The task is to find, among 9 crystals that contain ruthenium, one with a formation energy of -0.50 eV/atom, within 0.10 eV/atom. Candidates are calculated one by one with PBEsol in the unnamed code.

For each candidate, the mean nearest-neighbour distance is known from earlier calculations. The table shows these values.

```
candidate           mean nearest-neighbour distance (Å)
TiAlCoRu (F-43m)                                 2.5518
Co2Ni2RuSi10 (R3m)                               2.2983
RuO2 (rutile)                                    1.9332
CoIr2Ru (Cm)                                     2.5976
Ba2LaRuO6 (R-3)                                  2.1467
AlCuRu2 (Heusler)                                2.5555
Ba2ScRuO6 (Fm-3m)                                2.1477
TaRu3 (P6_3/mmc)                                 2.6905
Ni2PtRu3 (Pmma)                                  2.5750
```

Among crystals that contain ruthenium, those with a larger mean nearest-neighbour distance mostly have a higher formation energy. We use this trend to choose the next candidate.

The first candidate is Ni2PtRu3. Its formation energy comes out at 0.16 eV/atom. Above target. We move to a smaller mean nearest-neighbour distance and calculate Co2Ni2RuSi10, at 2.2983 Å. This gives -0.50 eV/atom. This crystal meets the target. No further candidates are needed.